Among 13 crystals that contain copper, I look for one with a density of states near the Fermi level of 0.543 states/eV per atom, within 0.040 states/eV per atom, calculating one candidate at a time with MS2 in GPAW. The structures come from an earlier relaxation with r2SCAN, not with the method used here.

The mean atomic mass is known for all candidates, as listed below.

| candidate | mean atomic mass (u) |
|---|---|
| CuPd2 (I4/mmm) | 92.13 |
| Cu3Ir (Cmmm) | 95.71 |
| Cu3Pt (C2/m) | 96.43 |
| Al4CuRh (C2/m) | 45.73 |
| BaCu2As2 (I4/mmm) | 82.85 |
| TaAl6Cu (P4/mmm) | 50.80 |
| BaCuF3 (cubic perovskite) | 51.57 |
| ZrCuHg2 (F-43m) | 138.99 |
| Cu2GeSe3 (Imm2) | 72.77 |
| Ta3Cu (Cu3Au type) | 151.60 |
| TaCu (R-3m) | 122.25 |
| Hf3Cu (Cu3Au type) | 149.75 |
| Nb3Cu (Cu3Au type) | 85.57 |

I let earlier results for crystals that contain copper guide the choice. In those, the density of states near the Fermi level is mostly higher where the mean atomic mass is higher.

1. The first candidate is CuPd2, with a density of states near the Fermi level of 1.122 states/eV per atom.
2. Too high, so I move to a lower mean atomic mass. TaAl6Cu has 50.80 u and comes out at 0.517 states/eV per atom.

That is within the tolerance, so this is the crystal the search was for.